We ask at which biaxial strain in the (010) plane the in-plane stress of ZrMoO5 (Pm) reaches -1.021 GPa, within 0.200 GPa. We answer this with CHGNet 0.3.0+D3(BJ) calculations in the chgnet package. Calculations are available only at -1, -0.5, +0.5 and +1 %.

At +1 %, the first calculation yields 2.429 GPa. The result to date is too high. The next step follows from the fact that more stretching needs more tensile stress. Setting -0.5 % gives -1.003 GPa. With this result inside the tolerance, the search stops.